### Pressure and the lattice parameter a of Co4RuSi10 (C2/m)

Calculations with PET-OMat-S in UPET show at which pressure the lattice parameter a of Co4RuSi10 (C2/m) comes to 11.99 Å, within 0.01 Å. The calculations can be done at 0, 2, 4 and 8 GPa only.

First, a run at 2 GPa. It gives 12.02 Å. The value so far is too high. It is known that pressure usually shortens the lattice parameters. The next run therefore used 4 GPa and gave 11.95 Å. No setting meets the target of 11.99 Å. It falls between the results for 2 GPa and 4 GPa, which are neighbours. Both miss the tolerance. 2 GPa comes closest, at 12.02 Å. Linear interpolation places the target near 2.9 GPa.